The aim is to identify, among 10 crystals of space group Pm-3m, a crystal whose Young's modulus is 89.5 GPa within 6.0 GPa. Candidates are calculated sequentially with optB88-vdW, using SIESTA. Earlier calculations give the following values of volume per atom for the candidates.

```
candidate,volume per atom (Å³)
Y4PTe3,27.763
Mg3ZnO4,9.757
Pb4Se3S,29.816
ZnCd3O4,12.578
Sn4Se3S,28.000
Sr3SnO,27.219
Y4PN3,16.922
Ca3SnO,22.329
Mg4Se3S,20.369
Zn4Se3S,18.989
```

Earlier results for crystals of space group Pm-3m show that those with a larger volume per atom mostly have a lower Young's modulus. This guides the choice of candidates. Starting with Sn4Se3S, the calculated Young's modulus is 74.3 GPa. Since the value falls short of the target, the search moves to a smaller volume per atom and takes Sr3SnO (27.219 Å³). Its result is 93.5 GPa. The value is within the tolerance of the target, so this is the crystal that was looked for, and two runs were needed.